**Search for the strain along [111] under uniaxial stress at which CsPbBr3 (cubic perovskite) reaches a given transverse strain**

For CsPbBr3 (cubic perovskite), the strain along [111] under uniaxial stress is varied until the transverse strain comes to 0.63 % within 0.06 %. Runs use Quantum ESPRESSO 7.5 with PBE. Calculations can be run at -1.6, -0.8, +0.8 and +1.6 % and at no other settings.

A first run at +0.8 % yields -0.31 %.
It is known that a crystal that is stretched in one direction usually shrinks across it. As the value so far is too low, -0.8 % is chosen next and yields 0.32 %.
The linear estimate from the last two runs is about -1.59 %. The next run uses the nearest available setting, -1.6 %, and gives 0.63 %.
This meets the target 0.63 % within the tolerance. The search ends here, after three runs.